# Search among point defects in crystals that contain tellurium for a crystal with a prescribed change in volume per atom

It was to be determined which of 12 point defects in crystals that contain tellurium has a change in volume per atom of 1.34 % within 0.20 %. Candidates were calculated one after the other using SIESTA 5.4.2 at the PBE+D3(BJ) level. From earlier calculations, the following values of distance to the site's neighbours are available for the candidates.

| candidate | crystal structure | defect | mean distance to neighbours (Å) |
|---|---|---|---|
| Zn2CdTe3 | P3m1 | 8.33% As | 2.466 |
| Hg2TeS | P-4m2 | 12.5% Br, −0.5% biaxial strain in the (001) plane | 3.002 |
| BiAsTe2Se | R3m | 14.3% P | 2.832 |
| Zn2Cd2TeS3 | P3m1 | 25% In | 2.672 |
| MgHgTeSe | R3m | 14.3% In | 2.814 |
| Bi3Te2Se | P3m1 | 12.5% S | 2.844 |
| CdPbTe2 | R3m | Zn-doped, cell of 28 atoms | 2.697 |
| Ga2In2TeSe3 | P3m1 | 8.33% Cl | 2.737 |
| Cd3Hg4Te7 | R3m | 4.76% P | 2.497 |
| GaInTe2 | P-6m2 | 12.5% Pb | 2.962 |
| Ga4Te2SeS | P3m1 | 25% Sn | 2.933 |
| MgHg2Te2Se | P3m1 | 25% Ag | 2.693 |

Among point defects in crystals that contain tellurium, a larger distance to the site's neighbours has mostly been found together with a larger change in volume per atom in earlier results. The choice of the next candidate is guided by this.

The search was started with MgHg2Te2Se with 25% Ag. Its change in volume per atom was found to be -2.68 %.

A result below the target was obtained, so GaInTe2 with 12.5% Pb was selected, having a larger distance to the site's neighbours of 2.962 Å. The calculation gave 2.34 %.

A linear estimate from the last two results placed the target at a distance to the site's neighbours of about 2.908 Å. The nearest candidate left was Ga4Te2SeS with 25% Sn (2.933 Å), which gave 0.07 %.

The search was ended without a match. From the results obtained so far and the rule by which the search was guided, the distance to the site's neighbours of the wanted crystal is expected to lie between 2.933 Å and 2.962 Å, but none of the untried candidates falls in that interval. The closest result was obtained for GaInTe2 with 12.5% Pb, with 2.34 %.